### Finding the biaxial strain in the (11-20) plane that gives GaN (wurtzite) the wanted density

Problem: at which biaxial strain in the (11-20) plane does the density of GaN (wurtzite) reach 5.99 g/cm³, to within 0.01 g/cm³? We answer this with PET-OMat-S calculations in UPET 0.3.1. Keep in mind that calculations are available only at -1.6, -0.8, 0, +0.8 and +1.6 %, so the answer has to be one of these settings.

We start at -1.6 % and obtain 6.05 g/cm³. So far the result is too high. Recall that stretching a crystal usually lowers its density. Following that, we try 0 % next and obtain 5.91 g/cm³. The linear estimate through the last two runs is about -0.91 %. At -0.8 %, the nearest setting available, the result is 5.98 g/cm³. The result lies within the tolerance, and we are done.